The degree of spin polarisation near the Fermi level of 9 crystals that contain molybdenum is to be calculated with LDA in FLEUR MaX-R8.1, one candidate at a time, until one meets 101.8 % within 4.0 %. The calculations start from structures that had already been relaxed with r2SCAN. The candidates and their known mean atomic mass are listed below.

| candidate | mean atomic mass (u) |
|---|---|
| CoMo (CsCl type) | 77 |
| Ba2CoMoO6 (Fm-3m) | 53 |
| NbCo6Mo (P4/mmm) | 68 |
| Ba2FeMoO6 (Fm-3m) | 52 |
| CoPtMo2 (P3m1) | 111 |
| Ba2MnMoO6 (Fm-3m) | 52 |
| CoIrMo2 (P3m1) | 111 |
| CoRuMo2 (P3m1) | 88 |
| CoNiMo2 (P3m1) | 77 |

Among crystals that contain molybdenum, a higher mean atomic mass has mostly gone with a lower degree of spin polarisation near the Fermi level in earlier results, which helped direct the search.

The first calculation, for CoMo, yields 35.9 %.

The value falls short of the target, so the next candidate has a lower mean atomic mass. This is Ba2FeMoO6, with 52 u, and it gives 99.7 %.

Its value matches the target of 101.8 % within the tolerance, so this crystal is the one the search was looking for.